One of 14 crystals that contain germanium is to be found whose minimum direct gap is 4.01 eV, to within 0.20 eV. PBE0 calculations in VASP 6.6.1 treat one candidate at a time. All calculations use structures relaxed earlier with PBEsol. Known beforehand is the mean atomic mass of every candidate:

```
candidate         mean atomic mass (u)
SiGe3 (P3m1)                      61.5
BaGe2SnO7 (Imma)                  46.7
CsRbGe2Br6 (Pm)                   84.3
Si2GeN4 (Imma)                    26.4
SiGeO4 (F-43m)                    27.5
Si7Ge (Amm2)                      33.7
GeO2 (rutile)                     34.9
Ba4GeBr4 (P-43m)                 104.6
Sc2GeTe4 (I-4m2)                  96.1
SiGe7 (P3m1)                      67.1
Si3Ge3N8 (R3)                     29.6
GeO2 (P3_221)                     34.9
SiGe15 (Pm)                       69.8
Sr4GeBr4 (P-43m)                  82.5
```

Guide: among crystals that contain germanium, earlier results link a higher mean atomic mass with a smaller minimum direct gap in most cases.

1. The first candidate is Sc2GeTe4. Its minimum direct gap comes out as 1.39 eV.
2. The value falls short of the target, so the choice moves to a lower mean atomic mass. SiGe3 (61.5 u) gives 1.39 eV.
3. The result is below the target. A lower mean atomic mass is needed, so Si2GeN4 (26.4 u) comes next and gives 3.99 eV.

This matches the target of 4.01 eV, so this crystal is the one sought. The search ends after three runs.